The question was which biaxial strain in the (100) plane gave BaCl2 (Pnma) a band gap of 5.48 eV, within 0.01 eV. It was answered with calculations using rSCAN in GPAW. Before these calculations, the structures had been relaxed with PBEsol. Runs were possible only at the following settings: -2.25, -1.5, -0.75 and 0 %.

The first run, at 0 %, gave 5.50 eV. A value that was too high came from the first run, which had used the setting at the end of the range. The search therefore continued with -1.5 % on the only side left, and this run gave 5.39 eV. Because the target lay between the results for -1.5 % and 0 %, the search continued at -0.75 %. This gave 5.45 eV. The workflow stopped without success. Neither -0.75 % nor 0 %, adjacent among the available settings, gave a result within the tolerance, although the target of 5.48 eV lay between them. 0 % was the closer, giving 5.50 eV. A linear estimate put the matching setting at about -0.30 %.